Our task is to find, among 12 crystals of space group C2/m, a crystal with a formation energy of −1.388 eV/atom, within 0.050 eV/atom. Each candidate gets its own PBEsol calculation in CP2K. We know the mean nearest-neighbour distance of every candidate from earlier calculations. The table shows them.

```
candidate  mean nearest-neighbour distance (Å)
Sn3Te2Se                                  3.08
V2Cd2O7                                   1.81
In3Ag5O4                                  2.29
LiCrS2                                    2.43
Mo2As3                                    2.53
W2As3                                     2.53
Ge3Te2Se                                  2.87
Pb2SO5                                    1.82
Ta3AlCo8                                  2.45
W2S3O3                                    2.00
Pb3Te2Se                                  3.15
HfTi3S8                                   2.39
```

We lean on a trend from earlier results. In crystals of space group C2/m, the ones with a larger mean nearest-neighbour distance mostly show a higher formation energy, and that tells us where to look. We begin with W2S3O3 and get −1.156 eV/atom. That lands too high. We choose Pb2SO5, which has a smaller mean nearest-neighbour distance of 1.82 Å, and get −1.408 eV/atom. That is the one we want, so we stop the search after two runs.